Which biaxial strain in its plane brings the band gap of WMoSe4 (single layer) to 1.841 eV, within 0.020 eV? Calculations with HSE03, carried out in VASP, settle this. The crystal structures had been relaxed beforehand with a different method, PBEsol. The settings open to calculation are 0, +1, +2 and +3 %.

At 0 %, the calculation yields 1.920 eV. The opening run sat at one end of the range of settings. Its value is too high. This leaves only the settings on one side. The search continues with +1 %, which yields 1.832 eV.

With this result the target is met within the tolerance. In total the search took two runs. An interpolation between the runs places the exact value of 1.841 eV near +0.90 %.